**Minimum direct gap of ZrPbBr6 (single layer) as a function of biaxial strain in its plane**

This section describes a search for the biaxial strain in its plane that brings the minimum direct gap of ZrPbBr6 (single layer) to 3.132 eV, within a tolerance of 0.009 eV. All runs used r2SCAN in VASP. Runs could be performed only at -3, -1.5, 0, +1.5 and +3 %.

We started at 0 %, which gives 3.093 eV. This falls short of the target. A second run, at -1.5 %, is needed to see which way the value moves, and it gives 3.046 eV. The linear estimate based on the last two runs is about +1.2 %. At +1.5 %, the nearest setting available, the result is 3.133 eV. The result falls within the tolerance, which completes the search after three runs.